Selecting from crystals that contain mercury by shear modulus

We look among 9 crystals that contain mercury for one with a shear modulus of 16.8 GPa, within 0.2 GPa. The shear modulus is calculated for one candidate at a time, with PBEsol+D3(BJ) in SIESTA 5.4.2. Earlier calculations give the formation energy of each candidate:

```
candidate   structure  formation energy (eV/atom)
Cu2HgSnSe4        I-4                       -0.14
ZnHgSe2         P-4m2                       -0.32
MgHg3Se2S2        R3m                       -0.52
Mg2HgTe2Se      I-4m2                       -0.63
Zn2HgTe2Se      I-4m2                       -0.18
HgCdSe2         P-4m2                       -0.28
AlHgAsSe          R3m                       -0.32
Cd3HgSe2S2       Pmm2                       -0.49
Cd4HgSe5        I-4m2                       -0.42
```

In earlier results for crystals that contain mercury, a higher shear modulus mostly comes with a higher formation energy. Candidates are chosen with this in mind.

The search begins with Cd4HgSe5, which gives 13.3 GPa. Below the target, the search moves to a higher formation energy and takes ZnHgSe2 (-0.32 eV/atom). This gives 15.9 GPa. Linear estimate: a formation energy of about -0.29 eV/atom. Nearest remaining candidate: HgCdSe2, at -0.28 eV/atom. Result: 11.7 GPa. For HgCdSe2, the value went the wrong way. The formation energy alone does not decide the result. We continue. Since the value is too low, we try Cu2HgSnSe4. Its formation energy of -0.14 eV/atom is higher. The result is 16.7 GPa. It meets the target within the tolerance. The search ends after four runs.